Using PBEsol in SIESTA 5.4.2, we search for the pressure that gives Lu2Ge2O5 (P-3m1) a band gap of 0.60 eV, within 0.02 eV. The choice is limited to 0, 3, 6, 9 and 12 GPa, because runs were possible only at these settings.

Starting at 3 GPa gives a value of 0.49 eV. This lies below the target. To find out which way to go, a second run is made at 0 GPa, and it gives 0.59 eV. The difference from the target is within the tolerance, and the search was complete after two runs.